Using GPAW 26.7.0 with PBEsol, we calculate the surface energy of 13 films with (110) faces that contain ruthenium, one at a time, looking for a value of 2.412 J/m² within 0.050 J/m². Earlier calculations have already provided the mean nearest-neighbour distance for all the candidates, which are listed here.

```json
[
  {"candidate": "RuGe(110)", "crystal structure": "CsCl type", "film": "17.0 Å", "mean nearest-neighbour distance (Å)": 2.5541},
  {"candidate": "NiRu2Si2Ge(110)", "crystal structure": "P4/mmm", "film": "6.3 Å", "mean nearest-neighbour distance (Å)": 2.4476},
  {"candidate": "Ti2CuRu(110)", "crystal structure": "P4/mmm", "film": "8.6 Å", "mean nearest-neighbour distance (Å)": 2.5588},
  {"candidate": "IrRu(110)", "crystal structure": "P4/mmm", "film": "11.4 Å", "mean nearest-neighbour distance (Å)": 2.6079},
  {"candidate": "TiCuRu2(110)", "crystal structure": "P4/mmm", "film": "4.3 Å", "mean nearest-neighbour distance (Å)": 2.5241},
  {"candidate": "TiTaRu2(110)", "crystal structure": "P4/mmm", "film": "8.7 Å", "mean nearest-neighbour distance (Å)": 2.6093},
  {"candidate": "TiNbRu2(110)", "crystal structure": "Heusler", "film": "6.6 Å", "mean nearest-neighbour distance (Å)": 2.6172},
  {"candidate": "FeRu2Sn(110)", "crystal structure": "Heusler", "film": "6.5 Å", "mean nearest-neighbour distance (Å)": 2.5840},
  {"candidate": "NbAlRu2(110)", "crystal structure": "Heusler", "film": "8.7 Å", "mean nearest-neighbour distance (Å)": 2.5760},
  {"candidate": "Al2NiRu(110)", "crystal structure": "P4/mmm", "film": "4.2 Å", "mean nearest-neighbour distance (Å)": 2.4705},
  {"candidate": "AlRu2Mo(110)", "crystal structure": "Heusler", "film": "6.4 Å", "mean nearest-neighbour distance (Å)": 2.5593},
  {"candidate": "Al3Ru2(110)", "crystal structure": "I4/mmm", "film": "4.3 Å", "mean nearest-neighbour distance (Å)": 2.5448},
  {"candidate": "RuSi(110)", "crystal structure": "CsCl type", "film": "8.2 Å", "mean nearest-neighbour distance (Å)": 2.4746}
]
```

In earlier results for films with (110) faces that contain ruthenium, crystals with a larger mean nearest-neighbour distance have usually had a higher surface energy. The search makes use of this trend.

First, RuSi(110) is calculated, giving a surface energy of 1.938 J/m².

To bring the value up, we pick a crystal with a larger mean nearest-neighbour distance: TiCuRu2(110), at 2.5241 Å. This gives 2.051 J/m².

Too low. A larger mean nearest-neighbour distance should help, so AlRu2Mo(110) is next, with a mean nearest-neighbour distance of 2.5593 Å. It gives 2.461 J/m².

That is within the tolerance, so the search ends here after three runs.